We sought to identify which of 8 crystals of space group R-3m that contain oxygen has a band gap of 3.469 eV, to within 0.100 eV, by calculating the band gap of one candidate at a time with r2SCAN+D4 in VASP. The mean atomic mass, which is already known for every candidate, is listed below.

<table>
<tr><th>candidate</th><th>mean atomic mass (u)</th></tr>
<tr><td>Zn2Al3GaO8</td><td>29.2</td></tr>
<tr><td>AgBiO2</td><td>87.2</td></tr>
<tr><td>Zn2GaIn3O8</td><td>48.1</td></tr>
<tr><td>InAgO2</td><td>63.7</td></tr>
<tr><td>Tl2O</td><td>141.6</td></tr>
<tr><td>MgZnO2</td><td>30.4</td></tr>
<tr><td>GaAgO2</td><td>52.4</td></tr>
<tr><td>LiAlO2</td><td>16.5</td></tr>
</table>

Earlier data for crystals of space group R-3m that contain oxygen suggest that the mean atomic mass and the band gap vary in opposite directions: where the mean atomic mass is higher, the band gap is mostly smaller. The choice of candidates followed this pattern. For the first candidate, InAgO2, the calculation gave 0.727 eV. The result lies below the target. The next candidate, LiAlO2, has a lower mean atomic mass (16.5 u) and gave 7.591 eV. A linear estimate based on the two latest results puts the target near a mean atomic mass of 44.8 u. The nearest remaining candidate is Zn2GaIn3O8, with 48.1 u, which yielded 2.067 eV. Fitting a straight line to the last two results suggests a mean atomic mass of roughly 40.1 u. MgZnO2, at 30.4 u, is the closest of the candidates left and gave 3.416 eV. The calculation for MgZnO2 gave 3.416 eV, which satisfies the target of 3.469 eV. In total, four runs were required.